**Finding the pressure that gives AlBN2 (P-6m2) a chosen volume per atom**

We want to know at which pressure the volume per atom of AlBN2 (P-6m2) comes to 11.4 Å³, allowing a deviation of 0.1 Å³. Calculations with PBE+D3(BJ) in VASP give the answer. You may choose only among 0, 2, 4 and 8 GPa, since no other settings can be run.

We start at 0 GPa. This gives 12.2 Å³. We know that pressure lowers the volume per atom. With the current value too high, this points to 2 GPa as the next setting, which gives 11.4 Å³. With this result close enough to 11.4 Å³, the search ends after two runs.